The runs below search 11 crystals of space group P6_3/mmc for one with a minimum direct gap of 2.878 eV, within 0.100 eV. Candidates are taken in turn, and each is calculated with HSE06@PBE in GPAW 26.7.0. The crystal structures used here had already been relaxed with rev-vdW-DF2 before these calculations were run. For every candidate, the mean atomic mass is known in advance and is listed in the following table.

| candidate | mean atomic mass (u) |
|---|---|
| BN | 12 |
| ZnO | 41 |
| GaN | 42 |
| WSe2 | 114 |
| WS2 | 83 |
| PbSe | 143 |
| WO2 | 72 |
| C | 12 |
| SiC | 20 |
| GaTe | 99 |
| AlN | 20 |

Earlier results for crystals of space group P6_3/mmc show that those with a higher mean atomic mass mostly have a smaller minimum direct gap, and this guided the choice of candidates. The search starts with WSe2, whose minimum direct gap comes out at 2.016 eV. Since the value lies below the target, the search moves to a lower mean atomic mass and takes WS2 (83 u), which yields 2.326 eV. That result is too low, so the next candidate is a crystal with a lower mean atomic mass: GaN, whose mean atomic mass is 42 u. It gives 2.826 eV. This crystal is therefore the one the search was looking for, found after three runs.